At which biaxial strain in the (0001) plane does the strain normal to the plane of Na2LiSbO4 (P-6m2) reach 0.3 %, within 0.1 %? I answer this with MACE-MPA-0 calculations in MACE. I could only run the calculations at -1, -0.5, +0.5 and +1 %.

At +1 %, the first result is -0.6 %. The value so far is too low. Since a crystal that is stretched in a plane usually gets thinner across it, I moved to +0.5 %, which gave -0.3 %. Drawing a straight line through the last two results, I expect the target at about -0.50 %. At -0.5 %, the nearest setting, I get 0.3 %. This is within the tolerance, so I stopped after three runs.